I wanted to know at which thickness of a film with (11-20) faces the ionisation energy of AlGaPN (P3m1) reaches 5.405 eV, within 0.040 eV. I answered this with calculations using r2SCAN in VASP. I had relaxed the crystal structures with PBEsol before these calculations. Calculations are possible at 3.5, 5.2, 7 and 8.7 Å only, and at no other setting.

A first calculation at 8.7 Å gives 5.161 eV. The first run was at an extreme setting and gave a value that was too low. Only settings on one side of it remain, so I continued with 5.2 Å, which gives 5.577 eV. Since the target falls between the results at 5.2 Å and 8.7 Å, the next run was at 7 Å, between the two. The result is 5.432 eV. This is within the tolerance, so I ended the search here.